Calculations with r2SCAN+rVV10 in VASP 6.6.1 are used to find the biaxial strain in the (0001) plane at which the volume per atom of TiTe2 (CdI2 type) comes to 26.81 Å³, within 0.03 Å³. The available runs cover -2.4, -1.6, -0.8 and 0 % and nothing in between.

The search opens at 0 %, where the result is 27.39 Å³. It is known that stretching a crystal usually gives it more volume. With the current value too high, the search moves to −0.8 % and obtains 27.15 Å³. Treating the change between the last two runs as linear, we expect the target near −1.93 %. The run at −1.6 %, the nearest available, gives 26.98 Å³. A straight line through the last two runs reaches the target at about −2.40 %. The nearest available setting is −2.4 %, which gives 26.80 Å³. This lies close enough to the target to end the search.